**Screening crystals of space group Cmmm that contain iridium for a chosen formation energy**

I go through 12 crystals of space group Cmmm that contain iridium one by one, calculating the formation energy with PBEsol in VASP, until one is within 0.08 eV/atom of 0.42 eV/atom. Earlier calculations give the following volume per atom for the candidates:

```
candidate	volume per atom (Å³)
Co2IrRuSi8	13.68
Fe2CoIr	11.87
Co3IrSi8	13.15
TaIrO4	11.23
IrWO4	10.99
TiIrO4	10.58
Ni3IrSi8	13.60
Al8CuIr2Ru	16.65
AgIr	15.35
Al4NiIr2Ru	12.93
PtIr	14.83
Ir3RuO8	10.53
```

Among crystals of space group Cmmm that contain iridium, a larger volume per atom has mostly gone with a higher formation energy in earlier results, so I let the volume per atom guide my choice.

The first crystal I calculate is Fe2CoIr, with a formation energy of 0.01 eV/atom. Below target, so I go to Co3IrSi8, with a larger volume per atom of 13.15 Å³, and get −0.56 eV/atom. Co3IrSi8 does not follow the guide: its result is further off. So volume per atom is not the only thing that matters, and I continue. Since the value is too low, I pick AgIr, whose volume per atom is larger at 15.35 Å³. Result: 0.41 eV/atom. That is the one. I stop here.